## Selecting crystals that contain gallium by band gap

This entry seeks, among 11 crystals that contain gallium, one with a band gap of 1.31 eV, within 0.09 eV. The band gap is calculated for one candidate at a time with r2SCAN in the unnamed code. All structures were first relaxed with PBEsol.

Each candidate's mean atomic mass, known beforehand, is given in the following table.

| candidate | mean atomic mass (u) |
|---|---|
| YGaO3 (C2/m) | 41 |
| GaGeSbTe4 (I-4m2) | 111 |
| Al3GaSe4 (I-42m) | 58 |
| AlGa4P5 (R3m) | 46 |
| AlGa2InBi3As (Cm) | 123 |
| GaBiO3 (C2/m) | 65 |
| Ga3InSb2AsP (Cm) | 84 |
| Al2Ga4Sb2PN3 (Pm) | 54 |
| Y2AlGaPd8 (Cmmm) | 94 |
| Ga3InAs4 (Cm) | 78 |
| GaAlAs2 (R3m) | 62 |

Earlier results for crystals that contain gallium show that those with a higher mean atomic mass mostly have a smaller band gap. This guides the choice among the candidates.

Ga3InAs4 comes first. Its band gap is 0.48 eV. The value is below the target. A candidate with a lower mean atomic mass, GaAlAs2 at 62 u, gives 1.35 eV. With this result, the crystal sought has been found, and the search stops after two runs.